Goal: among 10 films with (11-20) faces, find one whose electron affinity is 3.42 eV within 0.04 eV. Method: r2SCAN calculations in the unnamed code, one candidate after another. All structures had first been relaxed with PBE. The properties were then calculated with another method. Each candidate's band gap is known from earlier calculations. The values are:

| candidate | crystal structure | film | band gap (eV) |
|---|---|---|---|
| CdSnTe3(11-20) | R3m | 8.9 Å | 0.96 |
| Si2GeSn(11-20) | P3m1 | 6.1 Å, H-capped | 2.09 |
| CoAgO2(11-20) | P6_3/mmc | 7.2 Å | 0.17 |
| GaInAs2(11-20) | R3m | 4.2 Å | 1.83 |
| MgTiO3(11-20) | R-3 | 10.2 Å | 3.26 |
| In4P3N(11-20) | R3m | 4.1 Å | 1.89 |
| GaInAsN(11-20) | R3m | 7.4 Å | 0.26 |
| ZnCdTeSe(11-20) | R3m | 10.9 Å | 1.72 |
| LiNbO3(11-20) | R3c | 10.4 Å | 3.55 |
| Ga3InSb4(11-20) | R3m | 11.2 Å | 0.69 |

The choice is guided by earlier results for films with (11-20) faces. In these, the crystals with a larger band gap mostly have a smaller electron affinity.

The first calculation is for In4P3N(11-20) and gives 3.78 eV.

The value exceeds the target, so a crystal with a larger band gap comes next. For LiNbO3(11-20), with 3.55 eV, the result is 3.44 eV.

The result lies within the tolerance around the target, which makes this crystal the answer to the search.